The task was to set the strain along [100] under uniaxial stress so that Al4InSbAs4 (Imm2) had a mean nearest-neighbour distance of 2.492 Å, within 0.001 Å. Calculations with LDA in VASP 6.6.1 answered it. The answer had to come from runs at -2.4, -1.2, 0, +1.2 and +2.4 %. Those were the only settings allowed.

A first run at +1.2 % came out at 2.495 Å. We had a value that was too high. The physics was clear: stretching a crystal usually moves its atoms apart. So 0 % came next. Its result was 2.492 Å. The target was 2.492 Å, and this result fell within the tolerance. The search ended.